At what biaxial strain in the (0001) plane does NbVC2 (P-6m2) arrive at a volume per atom of 10.001 Å³, give or take 0.020 Å³? The search below answers this with PET-OMat-S calculations in UPET 0.3.1. Runs are available at -3, -2, -1 and 0 % and at no other settings.

The search begins at 0 %, where the result is 10.193 Å³. It is known that stretching a crystal usually gives it more volume. Since the value found so far is too high, the search shifts accordingly to -2 %, where the result is 9.996 Å³.

That falls inside the tolerance, which brings the search to a close. Interpolation suggests that precisely 10.001 Å³ corresponds to a setting of about -1.95 %.